### Which of the crystals of two elements has the wanted elastic constant C44

Which of 15 crystals of two elements has an elastic constant C44 of 166.9 GPa, within 6.0 GPa? To find out, we calculate the elastic constant C44 with r2SCAN in the unnamed plane-wave code for one candidate after another.

The table below lists the mean nearest-neighbour distance of each candidate, taken from earlier calculations.

```
candidate,mean nearest-neighbour distance (Å)
RuO2 (Pa-3),1.98
Mo3Si (Pm-3n),2.51
CO2 (P4_12_12),1.37
Si13Ge (R3),2.36
SiGe (zinc blende),2.40
YSb (rock salt),3.10
Ta3Nb (P4/mmm),2.86
ZrH2 (I4/mmm),2.08
Y2S3 (P-3m1),2.72
NbW3 (P4/mmm),2.77
PbSe (rock salt),3.09
ZrRu (CsCl type),2.82
Al3Rh (Cu3Au type),2.72
W5Mo4 (P-3m1),2.73
Hf5Se4 (I4/m),2.75
```

Earlier results for crystals of two elements show that those with a larger mean nearest-neighbour distance mostly have a lower elastic constant C44. This guides the choice of the next candidate. First we calculate PbSe, which gives 18.3 GPa. The value lies below the target. The next candidate, RuO2, has a smaller mean nearest-neighbour distance of 1.98 Å and yields 178.2 GPa. From a linear estimate based on the last two results, the target should lie at a mean nearest-neighbour distance of roughly 2.06 Å. We take ZrH2, whose mean nearest-neighbour distance of 2.08 Å is nearest, and get 31.2 GPa. The search ends here without a match. Judging by the results so far and the rule that guided the search, the crystal we are looking for should have a mean nearest-neighbour distance between 1.98 Å and 2.08 Å, but none of the candidates not yet computed falls in that range. The closest result came from RuO2, at 178.2 GPa.